Tuning the volume per atom of TaNbN2 (Imm2) by biaxial strain in the (001) plane

The question was at which biaxial strain in the (001) plane the volume per atom of TaNbN2 (Imm2) reaches 10.35 Å³, within 0.05 Å³. We answered it with PET-MAD-S 1.6 calculations in UPET 0.3.1. Runs were only possible at -3, -1.5, 0, +1.5 and +3 %.

The search began at 0 %. The result was 10.85 Å³. Because stretching a crystal usually gives it more volume and the last result was too high, the next setting followed directly: −3 %. Its run gave 10.35 Å³. It lay within the tolerance, and the search stopped there.